**Finding a crystal with a wanted effective electron mass among crystals that contain sulfur**

The task is to find which of 11 crystals that contain sulfur comes to an effective electron mass of 0.38 mₑ, allowing 0.02 mₑ. The candidates are calculated with LDA in SIESTA 5.4.2, one at a time. A separate method, PBEsol, was used to relax the crystal structures before these calculations were made. The minimum direct gap of each candidate is already known from earlier calculations and is listed in the table below.

```
candidate   structure  minimum direct gap (eV)
ZnCd2HgS4          Cm                      0.4
Al2HgS4        spinel                      1.5
Zn3Pb3SeS5       P3m1                      1.2
Zn3Cd3SeS5       P3m1                      0.7
RbInS2          I-42d                      1.8
Na3LiS4         P-6m2                      1.0
Ga2TeS2        I4_1md                      2.0
Al2CdS4           I-4                      2.9
KLiS2        P6_3/mmc                      1.7
Ge2TeS             Cm                      0.5
Ga2AgAuS4      P222_1                      0.5
```

Among crystals that contain sulfur, a larger minimum direct gap has mostly been found together with a larger effective electron mass in earlier results, so this helped decide which candidate to try next.

1. The search starts with Zn3Pb3SeS5, which gives 1.13 mₑ.
2. The result lies above the target, so ZnCd2HgS4 is tried next, as its minimum direct gap is smaller (0.4 eV). It gives 0.10 mₑ.
3. The value is too low. The next choice is therefore Na3LiS4, which has a larger minimum direct gap of 1.0 eV, and its result is 0.39 mₑ.

The result is within the tolerance, which means this crystal is the answer, found after three runs.